# Finding the right biaxial strain in the (001) plane for a chosen in-plane stress in VWSi2Ge2 (P4/mmm)

The aim is to find the biaxial strain in the (001) plane that gives VWSi2Ge2 (P4/mmm) an in-plane stress of 4.4 GPa, within 0.5 GPa. This is worked out with a series of calculations using SevenNet-0 in SevenNet. The possible settings are -2, -1, +1 and +2 %. Runs at other values are not an option.

At +1 %, the first calculation comes out at 2.4 GPa. With the current value too low, we can use a simple physical fact. More stretching needs more tensile stress. Following this, the search moves to +2 % and obtains 4.7 GPa. This meets the target of 4.4 GPa within the tolerance, so no further runs are needed. In all, the search took two runs.